This search goes through 12 crystals of space group Cm to find one with a maximum zone-centre phonon frequency without LO shift of 507 cm⁻¹, within 30 cm⁻¹. The maximum zone-centre phonon frequency without LO shift is calculated with SevenNet-0+D3(BJ) in SevenNet 0.13.0, one candidate at a time. The mean atomic mass of each candidate is already known, as listed in the table below.

```
candidate	mean atomic mass (u)
Si4SN4O	22
Y2SiGeO7	36
Zn3CdO4	47
Ge4SN4O	39
Bi2Sb4Te7Se2	130
La2SiGeO7	45
ScGa2InO6	40
ZnBe5O6	17
Sc2GaInO6	37
AlGaSe3	67
Sb2As2Te3Se3	101
Sc2SiGeO7	28
```

Earlier results for crystals of space group Cm show that those with a higher mean atomic mass mostly have a lower maximum zone-centre phonon frequency without LO shift. We can use this to guide the choice.

We begin with La2SiGeO7. Its calculated maximum zone-centre phonon frequency without LO shift is 939 cm⁻¹. The value lies above the target. A crystal with a higher mean atomic mass is therefore next: Sb2As2Te3Se3, whose mean atomic mass is 101 u. It gives 193 cm⁻¹. A straight line through the last two results puts the target at a mean atomic mass of about 77 u. Among the crystals left, AlGaSe3 comes nearest (67 u), and it gives 385 cm⁻¹. From the last two results, a linear estimate points to a mean atomic mass of roughly 45 u. We try Zn3CdO4, whose mean atomic mass of 47 u is nearest, and obtain 525 cm⁻¹. This crystal matches the target, which ends the search after four runs.